To find the pressure giving Se2C (Pa-3) a band gap of 3.329 eV (tolerance 0.030 eV), a series of GLLB-SC calculations was run in GPAW. Geometry relaxation had been carried out with r2SCAN+rVV10 and was not repeated here. Runs are limited to 0, 0.5, 1, 1.5 and 2 GPa.

A first calculation at 1.5 GPa yields 3.186 eV. This is below the target. Since one run does not show which direction to take, a second run is made at 1 GPa. It gives 3.308 eV. The result is within the tolerance, so no further runs are needed. Total: two runs.